# Search over biaxial strain in the (0001) plane for a set maximum zone-centre phonon frequency without LO shift in Zn2SeS (P3m1)

PBE calculations in VASP 6.6.1 are used to find the biaxial strain in the (0001) plane that gives Zn2SeS (P3m1) a maximum zone-centre phonon frequency without LO shift of 279.9 cm⁻¹. A result within 0.5 cm⁻¹ counts as a match. Runs are available only at -1.5, 0, +1.5 and +3 %.

The first run, at 0 %, gives 284.8 cm⁻¹. This is too high. One run does not show which way to go, so a second run is made at +3 %. It gives 279.7 cm⁻¹. This lies close enough to the target of 279.9 cm⁻¹. The search stops after two runs.